### A wanted minimum direct gap among crystals that contain titanium

Which of these 11 crystals that contain titanium has a minimum direct gap of 2.58 eV, within 0.10 eV? I calculate the minimum direct gap one candidate at a time, with r2SCAN in the unnamed code. I start from the mean nearest-neighbour distances calculated earlier for each candidate.

| candidate | structure | mean nearest-neighbour distance (Å) |
|---|---|---|
| HfTiO4 | P2_1/c | 1.97 |
| SrCaTi2O6 | Pmm2 | 2.02 |
| BaHfTiSnO6 | F-43m | 2.16 |
| Ba2HfTiS6 | Fm-3m | 2.63 |
| Ti2RuWO8 | Cm | 1.88 |
| HfTiGe2O8 | I-4 | 1.82 |
| HfTiO4 | C2/m | 1.96 |
| TiSi2O6 | C2 | 1.64 |
| PbTiO3 | I4/m | 1.91 |
| NaTi2BiO6 | P4mm | 1.95 |
| ZrTiO4 | Pmc2_1 | 1.90 |

Earlier results for crystals that contain titanium show that those with a larger mean nearest-neighbour distance mostly have a smaller minimum direct gap. I use this to choose candidates.

I start with HfTiGe2O8. Its minimum direct gap comes out at 3.06 eV. Too high. Moving to a larger mean nearest-neighbour distance, the next choice is PbTiO3 (1.91 Å), which yields 2.64 eV. This is the crystal I was looking for.